Our aim is a crystal with a minimum direct gap of 2.819 eV, within 0.100 eV, among 11 crystals of four elements. We calculate candidates one after the other with HSE06@PBE in GPAW. Before these calculations, PBEsol relaxes all crystal structures.

We already know the mean atomic mass of all candidates, as the following table shows.

| candidate | structure | mean atomic mass (u) |
|---|---|---|
| K2NbSbO6 | P4/mmm | 38.9 |
| NbInS2O2 | P2_1 | 50.6 |
| Al2Ga3BN6 | Cm | 29.8 |
| ZrSiGeN4 | I2_12_12_1 | 35.4 |
| HfAg2MoO6 | R-3 | 58.6 |
| Li6BiAsO8 | P2 | 28.3 |
| Cs2Ge2Br3Cl3 | Cm | 75.7 |
| TlPbBrCl2 | Pmma | 112.5 |
| Rb2SnPbI6 | P4/mmm | 125.8 |
| Si2GeSnO8 | Pm | 31.3 |
| Ba2CaMoO6 | Fm-3m | 50.7 |

For crystals of four elements, earlier results show that the minimum direct gap mostly falls as the mean atomic mass rises, with a higher mean atomic mass giving a smaller minimum direct gap. This steers the search.

Our first calculation, for Si2GeSnO8, yields a minimum direct gap of 4.204 eV. The last value lies above the target, so the next candidate needs a higher mean atomic mass. We choose Cs2Ge2Br3Cl3 (75.7 u), which gives 1.285 eV. A linear estimate from the last two results suggests a mean atomic mass of roughly 52.4 u. The closest remaining candidate is Ba2CaMoO6, with 50.7 u, whose calculation yielded 4.009 eV. By linear estimate from the last two results, the target lies near a mean atomic mass of 61.6 u. The closest remaining candidate, HfAg2MoO6 at 58.6 u, gives 2.836 eV. This crystal meets the criterion, and the search closes.